Screening crystals of space group Cm that contain selenium for a given band gap

The question is which of 8 crystals of space group Cm that contain selenium has a band gap within 0.08 eV of 1.40 eV. Calculations with r2SCAN in GPAW 26.7.0 are made for one candidate after another.

The table below lists the mean nearest-neighbour distance for each candidate. The values come from earlier calculations.

```
candidate   mean nearest-neighbour distance (Å)
Na4SeS5                                  2.4664
Cd6TeSeS4                                2.7010
Sn2Sb2Se5                                2.7315
LiSbSe2                                  2.6261
Cd2TeSe                                  2.7051
Mg2ZnCdSe4                               2.5214
MnCdSe2                                  2.5631
Zn5SeS4                                  2.3370
```

Among crystals of space group Cm that contain selenium, a larger mean nearest-neighbour distance mostly goes with a smaller band gap, as earlier results show. The search uses this to choose the next candidate.

The first calculation is for Zn5SeS4. It yields a band gap of 2.47 eV. Since the result lies above the target, a crystal with a larger mean nearest-neighbour distance is taken next: Mg2ZnCdSe4, at 2.5214 Å, which gives 2.00 eV. Since the result is too high, LiSbSe2 is chosen next for its larger mean nearest-neighbour distance of 2.6261 Å. It yields 0.35 eV. Line through the last two results: mean nearest-neighbour distance ≈ 2.5595 Å. Nearest candidate left is MnCdSe2 at 2.5631 Å. It gives 1.40 eV. With this result, the target of 1.40 eV is met within the tolerance. The crystal sought has thus been found.